Take GaAs (zinc blende). We change its biaxial strain in the (001) plane until the strain normal to the plane is 0.8 %, within 0.2 %. The calculations are PBE, done in GPAW 26.7.0. Nothing between the listed points is computed. The available settings are -2, -1, +1 and +2 %.

First try: -2 %. That gives 1.7 %. Right now we are too high. From physics, a crystal that is stretched in a plane usually gets thinner across it. So the next run should use -1 %. That run gives 0.9 %. This is close enough to 0.8 %. We are done, after two runs.